This entry searches 11 crystals that contain lithium for a band gap of 6.5 eV. A deviation of 0.1 eV is accepted. Each candidate is calculated in turn with PBE+D3 in GPAW. Relaxation of the structures was done separately, with PBEsol. Already known for all candidates is the mean atomic mass. It appears in the table.

```
candidate          mean atomic mass (u)
CsLiSnN2 (P-4m2)                  57.31
LiAgCO3 (P2_1/c)                  29.14
LiInSe (C2/m)                     66.91
LiCuSb (P6_3mc)                   64.08
Li4GeSn3N4O4 (P1)                 36.03
Li3Ag2F5 (Immm)                   33.16
LiCd (R-3m)                       59.67
LiCl (rock salt)                  21.20
LiBiO3 (R-3)                      52.78
LiGeNO (Pca2_1)                   27.39
LiInCuAu (F-43m)                  95.57
```

For crystals that contain lithium, the mean atomic mass and the band gap tend to move in opposite directions. A higher mean atomic mass usually means a smaller band gap. The search uses this pattern. The search starts with LiGeNO. The result is 3.5 eV. This is below the target. The next candidate should have a lower mean atomic mass. The choice is LiCl (21.20 u), which gives 6.5 eV. This is the crystal sought. The search stops after two runs.